**Finding the shear strain between [0001] and [11-20] at which Al2O3 (R-3c) reaches a target minimum optical phonon frequency**

We want the shear strain between [0001] and [11-20] at which Al2O3 (R-3c) has a minimum optical phonon frequency of 305.2 cm⁻¹. A tolerance of 0.6 cm⁻¹ is allowed. The runs use r2SCAN in the unnamed code. Runs are possible only at 0, +1.5, +3 and +4.5 %.

We start at +4.5 %. The result is 294.0 cm⁻¹.

As the first run was made at an end of the range and fell short, there is just one direction left to explore. Trying +1.5 % gives 304.9 cm⁻¹. The result lies within the tolerance, so the search is over.